Tuning the mean nearest-neighbour distance of Cs2TlFeF6 (Fm-3m) by shear strain between [110] and [001]

The question is at which shear strain between [110] and [001] the mean nearest-neighbour distance of Cs2TlFeF6 (Fm-3m) reaches 2.236 Å, within 0.001 Å. I answer it with LDA calculations in VASP. The protocol allows runs at 0, +1.12, +2.25 and +3.38 % and at no other settings.

Run 1 is at 0 %. It gives 2.240 Å.

+2.25 % is my second choice: the first run sat at one end of the available settings and returned a value that was too high, so the remaining options all lie on one side. The run with +2.25 % gives 2.232 Å.

The linear estimate from the last two runs is about +1.1 %. The closest setting is +1.12 %. It gives 2.236 Å.

With this the target is met, and I close the search after three runs.

The following table records each of the runs above, in the order in which they were made.

| strain (%) | mean nearest-neighbour distance (Å) |
|---|---|
| 0 | 2.240 |
| 2.25 | 2.232 |
| 1.12 | 2.236 |